The question: at which biaxial strain in the (100) plane does the density of Hf4TiC5 (Immm) reach 11.47 g/cm³, within 0.03 g/cm³? Calculations with PBEsol in Quantum ESPRESSO 7.5 answer it. Runs are available only at -1.6, -0.8, 0, +0.8 and +1.6 %.

At 0 %, the first run yields 11.55 g/cm³. So far the value is too high. We know that stretching a crystal usually lowers its density. The search therefore moves to +0.8 %. The result is 11.41 g/cm³. No available setting meets the target of 11.47 g/cm³. The neighbours 0 % and +0.8 % bracket it. Both results miss by more than the tolerance. The nearer one is +0.8 %, at 11.41 g/cm³. Between the two, a straight line crosses the target near +0.46 %.